## Choice of biaxial strain in its plane for a target ionisation energy of SnSe2 (single layer)

Runs with PBE in VASP determine at which biaxial strain in its plane the ionisation energy of SnSe2 (single layer) comes to 6.21 eV, within 0.01 eV. Calculations are available only at 0, +0.5, +1 and +2 %.

Starting at 0 %, the result is 6.05 eV. With the value of the first run too low at the extreme setting, the search can proceed in one direction only. It continues with +1 %, giving 6.13 eV.

A linear estimate from the last two runs gives about +2.00 %. The closest setting available is +2 %, which yields 6.21 eV. The result is within tolerance, which ends the search after three runs.

Summary of all runs in order of execution:

| strain (%) | ionisation energy (eV) |
|---|---|
| 0 | 6.05 |
| 1 | 6.13 |
| 2 | 6.21 |